We look for the strain along [100] under uniaxial stress at which the minimum direct gap of Si2N2O (Cmc2_1) reaches 4.980 eV, within 0.020 eV, and answer this with PBE calculations in VASP. We restrict the search to -2, -1, 0, +1 and +2 %, since the setup allows runs at these settings only.

The first result is 4.920 eV, at 0 %. This is too low, and one run does not show which way to go, so we make a second run at -2 %. It gives 5.055 eV. A straight line through the last two runs reaches the target at about -0.9 %. The nearest available setting is -1 %, and it gives 4.993 eV. That meets the tolerance, and the search for 4.980 eV ends here.